## SiGeO4 (C2/m): pressure for a specified lattice parameter b

Goal: a lattice parameter b of 5.5585 Å for SiGeO4 (C2/m), within 0.0010 Å, set by pressure. All runs are PBEsol calculations in Quantum ESPRESSO. Permitted settings for the runs are 0, 1.5, 3 and 6 GPa. Intermediate values are not available.

The first run, at 0 GPa, gives 5.5675 Å. The value is too high. Since pressure usually shortens the lattice parameters, the next run uses 1.5 GPa, which gives 5.5617 Å. A straight line through the last two runs reaches the target near 2.3 GPa. The nearest available setting, 3 GPa, gives 5.5562 Å. Look at 1.5 GPa and 3 GPa. No other setting lies between them. The target of 5.5585 Å falls between their results. But both results miss the tolerance. So the search ends with 3 GPa as the closest, at 5.5562 Å. Drawing a straight line between the two results gives about 2.4 GPa.

The table gives every run from the preceding steps, ordered as they were performed.

<table>
<tr><th>pressure (GPa)</th><th>b (Å)</th></tr>
<tr><td>0</td><td>5.5675</td></tr>
<tr><td>1.5</td><td>5.5617</td></tr>
<tr><td>3</td><td>5.5562</td></tr>
</table>